This section determines the pressure at which NiCu (R-3m) attains a density of 9.097 g/cm³, within 0.010 g/cm³, using MACE-MPA-0 calculations carried out in MACE 0.3.16. Calculations are available at 0, 1.5, 3 and 4.5 GPa and at no other settings.

At 0 GPa, the starting point, the result is 8.929 g/cm³. So far the result is too low. It is known that pressure raises the density, and this points the search toward 1.5 GPa. The value there is 9.012 g/cm³. A straight line through the last two runs reaches the target at about 3.0 GPa. The nearest available setting is 3 GPa, which gives 9.092 g/cm³. With this result inside the tolerance, the search stops here, having taken three runs.